To find the biaxial strain in the (001) plane that gives AlGa2B2N5 (Imm2) a mean nearest-neighbour distance of 1.699 Å (within 0.001 Å), I ran VASP 6.6.1 with rVV10 at several settings. We can only run it at -3.6, -2.4, -1.2 and 0 %.

The first run, at -2.4 %, gave 1.691 Å. The value is too low. From physics, stretching a crystal usually moves its atoms apart. So the next run uses -1.2 %. The result is 1.699 Å. This lies within the tolerance of the target. The search took two runs.